For Al3Ga3AsP5 (P1), we search for the shear strain between [100] and [001] that gives a minimum direct gap of 1.583 eV, within 0.020 eV, using SCAN as implemented in GPAW. We use crystal structures that were previously relaxed with PBE. We compute this quantity only at 0, +1.5, +3 and +4.5 %.

Starting at 0 %, we obtain a value of 1.942 eV. The search starts at one end of the range, where the value turns out too high. The remaining settings all lie on one side, and the run with +1.5 % returns 1.851 eV. The last step goes the right way but not far enough, so we continue to +3 %, which gives 1.723 eV. Drawing a straight line through the two latest results places the target at about +4.6 %. At the nearest setting, +4.5 %, we find 1.590 eV. This run satisfies the tolerance and completes the search.